## Mg2Cd4Te3Se3 (P3m1): the pressure for a given band gap

This search looks for the pressure that gives Mg2Cd4Te3Se3 (P3m1) a band gap of 0.67 eV ± 0.01 eV. The runs are made with PBEsol in VASP 6.6.1. Runs are possible only at 0, 1.5, 3 and 6 GPa.

A first calculation at 0 GPa yields 0.52 eV. At the extreme setting of the first run, the value is too low. This leaves settings on one side only. The search moves to 3 GPa. It gives 0.61 eV. The linear estimate from the last two runs is about 5.0 GPa. The next run uses the nearest available setting, 6 GPa, and gives 0.67 eV. This meets the target of 0.67 eV. The search took three runs.

All runs are listed below in the order they were made.

| pressure (GPa) | band gap (eV) |
|---|---|
| 0 | 0.52 |
| 3 | 0.61 |
| 6 | 0.67 |